### Target volume per atom of Al2NiCu (P2/m) and the biaxial strain in the (001) plane that yields it

For Al2NiCu (P2/m), we vary the biaxial strain in the (001) plane until the volume per atom matches 12.913 Å³ within 0.020 Å³. All runs use PET-OMat-S in UPET 0.3.1. The available settings are limited to -1, -0.5, 0, +0.5 and +1 %.

We start at 0 % and obtain 12.982 Å³.

So far the result is too high. From physics, stretching a crystal usually gives it more volume. This points to -1 %, and the run gives 12.826 Å³.

A straight line through the last two runs reaches the target at about -0.44 %. The nearest available setting is -0.5 %, which gives 12.904 Å³.

This satisfies the tolerance, and the search concludes.